**Adjusting the share of S replaced by Se to reach a set lattice parameter c in LiSbS2 (P2_1/m)**

We sought the share of S replaced by Se at which the lattice parameter c of LiSbS2 (P2_1/m) reaches 5.72 Å to within 0.01 Å, using PBE calculations in the unnamed code. Runs are available at 0, 25, 50, 75 and 100 % and at no other settings.

The first run was performed at 100 % and gave 5.94 Å. An extreme setting was used for the first run, and its value exceeded the target. The remaining candidates therefore all lay to one side of it. Moving to 75 % gave 5.92 Å. Since the step did not go far enough, the next point was taken beyond it, at 50 %, giving 5.84 Å. As the shift was in the right sense but too small, the search continued to 25 %, where the value was 5.72 Å. The result is within the tolerance, and no further runs were needed. In total the search took four runs.